The aim is the biaxial strain in the (010) plane at which Sn2S3 (Pnma) has a minimum direct gap of 0.739 eV, to within 0.010 eV. Calculations use LDA in VASP. Before these calculations, all structures had been relaxed with rVV10. The available settings are 0, +1, +2 and +3 %. No other setting can be run.

The first run, at 0 %, gives 0.510 eV. Since the first run already used an end setting and fell short, the remaining candidates all lie on one side of it. Of these, +2 % was tried next and gave 0.664 eV.

A linear estimate puts the target at roughly +3.0 %, so the next run is at +3 %, the closest setting. It gives 0.742 eV. This is within the tolerance. The search is complete after three runs.